# Finding the biaxial strain in the (11-20) plane at which TiSiC2 (P3m1) reaches a given density

Aim: find the biaxial strain in the (11-20) plane at which TiSiC2 (P3m1) has a density of 3.57 g/cm³ (tolerance 0.01 g/cm³). Method: PBEsol, run in VASP 6.6.1. Only -0.8, 0, +0.8 and +1.6 % can be run, and nothing else is available.

First run at +1.6 %: 3.54 g/cm³.

As the value is too low and stretching a crystal usually lowers its density, the search moves to +0.8 %. This gives 3.57 g/cm³. This is close enough to 3.57 g/cm³, so the search ends here, after two runs.